## Al4CuRu (Cmmm): setting the volume per atom by biaxial strain in the (100) plane

Goal: find the biaxial strain in the (100) plane at which Al4CuRu (Cmmm) has a volume per atom of 14.26 Å³ within 0.03 Å³, using PET-MAD-S 1.6 calculations in UPET. At settings other than -1, 0, +1 and +2 %, no runs can be done.

Starting at +1 % yields 14.10 Å³. It is known that stretching a crystal usually gives it more volume. With the current value too low, that points to +2 %, and the run there gives 14.28 Å³. This falls within the tolerance, so the search for 14.26 Å³ ends with two runs. By interpolation, the setting for exactly 14.26 Å³ is roughly +1.89 %.